Target: a mean nearest-neighbour distance of 2.163 Å for SnC (R3m), within 0.002 Å, to be reached by adjusting the biaxial strain in the (0001) plane. Runs use PET-OMAD-S in UPET 0.3.1. Possible settings: -3.6, -2.4, -1.2 and 0 % only.

The first run, at -2.4 %, gives 2.146 Å. Current result too low, and stretching a crystal usually moves its atoms apart, so the search moves to 0 %. Result: 2.179 Å. Following a straight line through the last two runs, about -1.2 % should hit the target. At -1.2 %, the nearest setting available, the result is 2.162 Å. The search ends with this run, as the result lies within the tolerance.